**Crystals of space group Pm-3m screened by bulk modulus**

Among 12 crystals of space group Pm-3m, one with a bulk modulus of 165.3 GPa, within 9.0 GPa, was sought. Each candidate was calculated in turn with PBEsol in VASP. The table below lists the volume per atom of the candidates, taken from earlier calculations.

| candidate | volume per atom (Å³) |
|---|---|
| Na3LiCl4 | 20.754 |
| Rb4BrF3 | 28.480 |
| Pt4SeS3 | 16.005 |
| Ge3PbSe4 | 23.395 |
| HfRh3B | 13.535 |
| Rb3KF4 | 21.326 |
| Ca4Te3Se | 29.878 |
| Mg8SiSn3 | 24.360 |
| Li8S3O | 13.272 |
| ZrHf3N4 | 11.441 |
| Ta3AlC | 15.389 |
| AlFe3H | 9.616 |

Earlier results for crystals of space group Pm-3m showed that those with a larger volume per atom mostly had a lower bulk modulus. This guided the choice of candidates.

Rb3KF4 was taken as the first candidate. Its bulk modulus was 30.3 GPa. The value fell short of the target, so the search moved to a smaller volume per atom, taking ZrHf3N4 (11.441 Å³). It gave 287.5 GPa. A linear estimate from the last two results placed the target near a volume per atom of 16.138 Å³. The closest remaining candidate was Pt4SeS3, at 16.005 Å³, which gave 170.8 GPa. The search ended here, since this crystal was the one being looked for.